Finding the pressure that gives ZrTi2SnO8 (Pmm2) the right lattice parameter c

This search looks for the pressure that brings the lattice parameter c of ZrTi2SnO8 (Pmm2) to 10.42 Å, to within 0.02 Å, using PW91 in SIESTA 5.4.2. Runs are available at 0, 3, 6 and 9 GPa and at no other settings.

A first calculation at 0 GPa yields 10.71 Å. So far the result is too high. Physics offers a guide here: pressure usually shortens the lattice parameters. Following that hint, the next run uses 6 GPa and yields 10.47 Å. The direction was right and the distance too short. Going on to 9 GPa gives 10.38 Å. In the end no setting hits the mark. The neighbouring settings 6 GPa and 9 GPa give results that bracket the target of 10.42 Å, yet neither falls within the tolerance. The closer of the two is 9 GPa, at 10.38 Å, and a straight line between the two results would reach the target at roughly 7.7 GPa.